Which of 12 crystals that contain silicon has a band gap of 3.54 eV, within 0.20 eV? The band gap is calculated for one candidate at a time with PBEsol in GPAW 26.7.0. Before these calculations, the structures were relaxed with a different method, r2SCAN.

The mean atomic mass of each candidate is already known and is listed below:

```
candidate	structure	mean atomic mass (u)
Si5Sn	I-4m2	43
SiGe3	P-4m2	61
Ni4Si3Ge	R3	49
Ti2PdPtSi4	Pm	64
HfSiO4	Ima2	45
CdCu2SiTe4	I-42m	97
SiGeO4	P2_1	27
HfCo6Si2Ge4	P-6m2	68
Mo5Si3	P6_3/mcm	71
Ti3Si5C8	P-4	24
Si2Ge2SnC	Imm2	55
Si3SnO8	Fmm2	28
```

Among crystals that contain silicon, a higher mean atomic mass has mostly gone with a smaller band gap in earlier results, and the search uses this as a guide.

1. The first candidate is Mo5Si3, with a band gap of 0.00 eV.
2. Since the value is too low, the search turns to a lower mean atomic mass, choosing Si3SnO8 (28 u). It gives 3.63 eV.

That matches the target of 3.54 eV, and the search stops with this crystal.